The task is to pick, from 15 crystals that contain vanadium, a crystal whose density of states near the Fermi level is 0.88 states/eV per atom, give or take 0.03 states/eV per atom. Each candidate is calculated in turn with PBE, using Quantum ESPRESSO 7.5. Here are the candidates together with their volumes per atom, taken from earlier calculations.

```
candidate,volume per atom (Å³)
VMoN2 (P6_3/mmc),9.3
NbV2In (Ama2),16.7
V6FeNi (Pm-3),12.6
VMnBi2 (P-3m1),23.1
HfTi3VN5 (R3m),9.9
VMoAs2 (P3m1),15.8
TaV2MoO6 (R3),10.6
VPt3 (I4/mmm),14.9
NbVBC (R3m),10.6
TiVO4 (I-4m2),11.3
V3S2 (R32),14.4
VBO3 (R-3c),9.1
Nb3V3Mn2 (R3m),14.4
V4HCl (P-1),12.0
HfVSi4 (Amm2),14.8
```

Among crystals that contain vanadium, a larger volume per atom mostly goes together with a higher density of states near the Fermi level, as earlier results show. This gives us a useful hint for choosing the next candidate.

The first candidate is V3S2. Its density of states near the Fermi level comes out as 1.22 states/eV per atom. Since the value exceeds the target, the next candidate should have a smaller volume per atom. The calculation for NbVBC, whose volume per atom is 10.6 Å³, gives 0.49 states/eV per atom. From a straight line through the two most recent results, we aim for a volume per atom of about 12.6 Å³. The nearest candidate left is V6FeNi, at 12.6 Å³, and the calculation gives 0.87 states/eV per atom. This lies close enough to 0.88 states/eV per atom, so the search ends with this crystal after three runs.